The question addressed here is which strain along [001] under uniaxial stress yields an electronic permittivity of 6.172 for ZrTiPb2O6 (P4mm), within 0.009. It is answered by PBE calculations in VASP 6.6.1. Runs can be carried out at -3, -2, -1 and 0 % and at no other settings.

At -2 %, a value of 6.288 is obtained. This value is too high. Since a single run does not show in which direction the setting must be changed, a second calculation is performed at 0 %, which gives 6.171. The result therefore agrees with the target of 6.172 within the tolerance, so no further runs were made. In total, two runs were required. The setting that would give exactly 6.172 is estimated by interpolation to be about -0.02 %.